**Finding the biaxial strain in the (001) plane at which AlP (zinc blende) reaches a target volume per atom**

Which biaxial strain in the (001) plane gives AlP (zinc blende) a volume per atom of 20.45 Å³? We accept results within 0.04 Å³. The calculations use VASP 6.6.1 with PBE. Only a fixed set of settings can be used. These are -2, -1, 0, +1 and +2 %.

We begin with +1 % and obtain 21.07 Å³. From physics we know that stretching a crystal usually gives it more volume. The current value is too high, so we move to 0 %. The result is 20.86 Å³. We draw a straight line through the last two results. It meets the target near −2.0 %. We run at −2 %, the closest setting, and get 20.42 Å³. It is within the tolerance. So three runs were enough to reach the target.

The following table collects the runs described above. The first run made is at the top.

| strain (%) | volume per atom (Å³) |
|---|---|
| 1 | 21.07 |
| 0 | 20.86 |
| −2 | 20.42 |